Using LAK in VASP, we search for the strain along [001] under uniaxial stress that brings the band gap of YAlO3 (Imma) to 5.08 eV, accepting any result within 0.01 eV. Before these calculations, the structures had already been relaxed with PBEsol. Only the settings -0.75, 0, +0.75 and +1.5 % are available for runs.

A first run at 0 % yields 5.14 eV.

That is too high, and one run does not tell us which way to go, so we made a second run at +1.5 %. It gives 5.02 eV.

A linear estimate from the two most recent runs gives about +0.75 %. The nearest available setting is +0.75 %, which yields 5.08 eV.

The value is within the tolerance, and we stopped the search at this point, after three runs in total.